The task is to find the strain along [001] under uniaxial stress at which PbTe (rock salt) has a band gap of 0.666 eV, allowing a deviation of 0.001 eV. To do so, we perform calculations with PBEsol in VASP 6.6.1. The calculations can be carried out only at the following settings: -2.4, -1.2, 0, +1.2 and +2.4 %.

We begin at +2.4 % and obtain 0.668 eV. Since the first run sat at the edge of the available settings and its value was too high, the remaining settings all lie on one side. Of these, 0 % is tried next and gives 0.650 eV.

The target lies between the results at 0 % and +2.4 %, so we next try +1.2 %, which lies between them. It gives 0.666 eV. This is within the tolerance of the target, so the search ends here after three runs.